### Among films that contain gallium: which crystal has the electron affinity we need

We look for an electron affinity of 3.955 eV, within 0.020 eV, among 8 films that contain gallium. The electron affinity is calculated with r2SCAN+D3(BJ) in GPAW, one candidate at a time. The geometry of each crystal was relaxed earlier, using r2SCAN.

Here is the band gap of each candidate, as found in earlier calculations.

```
candidate        crystal structure    film  band gap (eV)
AlGa2SbAs2(100)              I-4m2   8.2 Å            1.0
AlGa2As2P(010)                Imm2   7.9 Å            1.4
AlGaPN(11-20)                 P3m1   8.7 Å            1.1
Ga2Te5(100)                   I4/m  11.8 Å            1.2
AlGa4As5(010)                   Cm   8.1 Å            1.4
AlGaInP3(010)                   Cm   3.9 Å            2.4
GaInAs2(11-20)                 R3m   4.2 Å            1.9
Ga2O3(0001)                   R-3c   4.5 Å            2.9
```

Earlier results for films that contain gallium show that those with a larger band gap mostly have a smaller electron affinity. We use this to guide the choice. First candidate: GaInAs2(11-20). Its electron affinity is 3.517 eV. The result is too low. We move to a smaller band gap and take AlGaPN(11-20) (1.1 eV). It gives 4.093 eV. This is too high, so we go to a crystal with a larger band gap. That is AlGa4As5(010), with 1.4 eV. Its result is 3.967 eV. So the search ends here, after three runs. This is the crystal we wanted.